Calculations with PBE+D3(BJ) in CP2K were used to find at which biaxial strain in the (0001) plane the minimum direct gap of Sb2TeSeS (R3m) came to 0.471 eV, within 0.005 eV. Runs were possible only at -0.75, 0, +0.75 and +1.5 %.

The first calculation was done at +0.75 % and gave 0.442 eV. The value fell short of the target, and one run alone gave no direction. A run at +1.5 % followed and gave 0.406 eV. The straight line through the two latest points met the target at about +0.15 %. At 0 %, the nearest available setting, the result was 0.474 eV. That value was close enough to 0.471 eV, and the search stopped there, having taken three runs.